Adjusting the biaxial strain in the (010) plane until Pt4Si3Ge (Pm) has the wanted mean nearest-neighbour distance

At what biaxial strain in the (010) plane does Pt4Si3Ge (Pm) reach a mean nearest-neighbour distance of 2.4295 Å, to within 0.0005 Å? I run PBEsol calculations in the unnamed plane-wave code to answer that. Keep in mind that the setup allows -0.5, 0, +0.5 and +1 % and nothing else.

The first result, at -0.5 %, is 2.4261 Å. At this point the result is too low, and stretching a crystal usually moves its atoms apart. That points to 0 %, and the run there gives 2.4293 Å. This lies within the tolerance, so I stop the search.